# A wanted density and where to find it among crystals of space group P6_3/mmc

Among 10 crystals of space group P6_3/mmc, we look for one whose density equals 3.29 g/cm³ to within 0.20 g/cm³. The density is calculated with PBEsol in SIESTA, one candidate after another.

The table below lists the mean atomic mass of every candidate, which is known in advance.

| candidate | mean atomic mass (u) |
|---|---|
| Li3P | 12.95 |
| Na3P | 24.99 |
| La | 138.91 |
| CsNbCl3 | 66.43 |
| Ti2Sn | 71.48 |
| Mg3Cd | 46.33 |
| SrLiP | 41.84 |
| Li3As | 23.94 |
| InAu2 | 169.59 |
| K3P | 37.07 |

Within crystals of space group P6_3/mmc, earlier results show that a higher density is mostly found together with a higher mean atomic mass, and we let this guide the choice.

The first candidate is Na3P, and the calculation gives a density of 1.79 g/cm³. As the last result is too low, we pick Mg3Cd, whose mean atomic mass of 46.33 u is higher, and find 3.69 g/cm³. By a linear estimate from the last two results, the target should lie at a mean atomic mass of about 41.84 u. The candidate left that comes nearest is SrLiP, with 41.84 u, and its result is 3.20 g/cm³. With this result inside the tolerance, we have found the crystal we were looking for.